**Working out the biaxial strain in the (0001) plane needed for a given density in Sr2HgB2O6 (R-3m)**

We wanted to find the biaxial strain in the (0001) plane at which Sr2HgB2O6 (R-3m) had a density of 5.796 g/cm³, give or take 0.010 g/cm³. For that we ran r2SCAN in VASP 6.6.1. Only the settings -3, -2, -1 and 0 % are admissible for the calculations.

To begin with we ran at −1 %, and the result was 5.727 g/cm³.

At this point the value was too low. We knew that stretching a crystal usually lowers its density, so we moved to −2 %, which gave 5.792 g/cm³. That fell inside the tolerance, and we were done after two runs.